The question here is at which biaxial strain in the (001) plane the density of ZrTiSi2Ge2 (C2) reaches 5.639 g/cm³, within 0.010 g/cm³. We answer it with calculations using r2SCAN in VASP. Keep in mind that runs exist for 0, +1, +2 and +3 % only.

Starting at +1 %, we obtain 5.726 g/cm³. At this point the result is too high. It is known that stretching a crystal usually lowers its density. The search therefore continues with +2 %, and the value becomes 5.636 g/cm³.

That is close enough to the target of 5.639 g/cm³, and the search ends after two runs. For an exact value of 5.639 g/cm³, interpolation between the runs gives about +1.97 %.